Search over the share of B replaced by Ga for AlB3N4 (Amm2), target density 4.4 g/cm³, tolerance 0.1 g/cm³. Method PET-MAD-S 1.6+D3(BJ), program UPET. Available settings for the runs: 0, 33.3, 66.7 and 100 %. No other values can be run.

The first calculation, at 100 %, yields 5.5 g/cm³.

The starting setting was the end of the available range, and its value was too high. The search can move in one direction only. Next: 33.3 %, giving 4.5 g/cm³.

The target was 4.4 g/cm³, and this result is within tolerance. Done.